The transverse strain of AlAs (zinc blende) should come to -0.34 % (tolerance 0.03 %). The strain along [001] under uniaxial stress is varied, and each setting is calculated with r2SCAN in VASP. The available settings are -1, -0.5, +0.5 and +1 %, and no others can be run.

The first setting tried is -1 %, which gives 0.33 %. So far the value is too high. Known from physics: a crystal that is stretched in one direction usually shrinks across it. Next run uses +0.5 % and gives -0.16 %. Drawing a straight line through the two latest results points to roughly +1.05 %. At +1 %, the nearest setting, the value is -0.32 %. Target reached, and the search ends after three runs.